Among 12 crystals of 5 elements, one with a band gap within 0.1 eV of 5.2 eV is sought. Calculations are performed with PBEsol in CP2K for a single candidate at a time.

The table below lists the mean nearest-neighbour distance of the candidates, taken from earlier calculations.

```
candidate      structure  mean nearest-neighbour distance (Å)
Cs2K3CuTeO2        P-4m2                               2.5816
MnCo2Ni4PtB8          Cm                               1.9400
AlGaIn2Sb2As2         Cm                               2.5738
Al4NiCuRhRu         Pmm2                               2.5352
Cd2SiGeAsP3           P1                               2.3632
NaLiGeTeO6            R3                               1.9782
LaYTaNbO8             C2                               1.9682
ScAlGa2In4O12         P1                               1.9507
KPH2SeO3              Cm                               1.5389
ZrSiGeSnO8            Pm                               1.9159
CdHgSn2PbS5         I4mm                               2.7276
K2BaMgP2O8         P-3m1                               1.8424
```

For crystals of 5 elements, earlier results indicate that the band gap is mostly smaller where the mean nearest-neighbour distance is larger. This trend is used to choose the next candidate.

1. Al4NiCuRhRu is calculated first. Its band gap is 0.0 eV.
2. Since the result is too low, the search moves to a smaller mean nearest-neighbour distance. The candidate K2BaMgP2O8, whose mean nearest-neighbour distance is 1.8424 Å, gives 5.2 eV.

The search among the crystals is therefore complete, with this crystal meeting the target of 5.2 eV.